Which of 12 crystals of two elements has a density of 9.27 g/cm³, within 0.40 g/cm³? To answer this, the density of one candidate after another is calculated with HISS in the unnamed plane-wave code.

The table below gives the known mean atomic mass of every candidate.

| candidate | structure | mean atomic mass (u) |
|---|---|---|
| TaSi2 | Fddd | 79.04 |
| Cu3Sn | Pmmn | 77.34 |
| VSi2 | Fddd | 35.70 |
| GaN | wurtzite | 41.87 |
| CdO | wurtzite | 64.20 |
| TaNb5 | F-43m | 107.58 |
| ZrN | rock salt | 52.62 |
| AgPt2 | I4/mmm | 166.01 |
| AlMo3 | Pm-3n | 78.71 |
| BiSb | R3m | 165.37 |
| Ta5Nb | R-3m | 166.28 |
| ScCo | CsCl type | 51.94 |

The search is guided by a trend seen in earlier results for crystals of two elements, where a higher mean atomic mass mostly comes with a higher density.

The search starts with TaNb5. Its calculated density is 9.72 g/cm³. To bring the value down toward the target, we move to a lower mean atomic mass with TaSi2, whose mean atomic mass is 79.04 u. Its result is 9.12 g/cm³. This crystal is therefore the one that was looked for, and the search ends here.